**Tuning the strain normal to the plane of Li2AgHF2 (P-3m1) through the biaxial strain in the (0001) plane**

For Li2AgHF2 (P-3m1), the biaxial strain in the (0001) plane is to be found at which the strain normal to the plane comes to 0.509 %, with a tolerance of 0.100 %. The runs are done with PET-MAD-S 1.6 in UPET. Runs can be performed at the following settings only: -3, -1.5, +1.5 and +3 %.

The first run is made at +3 %, and -1.027 % is obtained. It is known that a crystal that is stretched in a plane usually gets thinner across it. With the current value too low, the search was therefore moved to +1.5 %, which gave -0.526 %. A straight line through the last two runs reaches the target at about -1.6 %. The nearest available setting, -1.5 %, gives 0.503 %. With this, the target of 0.509 % is met within the tolerance, and the search is ended.